# Band gap of SrBiO3 (P2_1/c) as a function of biaxial strain in the (001) plane

For SrBiO3 (P2_1/c), we searched for the biaxial strain in the (001) plane at which the band gap equals 0.562 eV to within 0.007 eV, using r2SCAN as implemented in GPAW. Runs could be performed only at 0, +1.5, +3 and +4.5 %.

Starting at 0 %, we obtain 0.711 eV.

Because the first run was made at an extreme setting and its value came out too high, the search can move in one direction only. With +3 %, the result is 0.605 eV.

Fitting a straight line to the last two points gives an estimate of about +4.2 %. The next run is at the nearest available setting, +4.5 %, and gives 0.565 eV.

This is within the tolerance, so the search is complete.

Each run mentioned in the text appears in the table below, arranged in the order of calculation.

| strain (%) | band gap (eV) |
|---|---|
| 0 | 0.711 |
| 3 | 0.605 |
| 4.5 | 0.565 |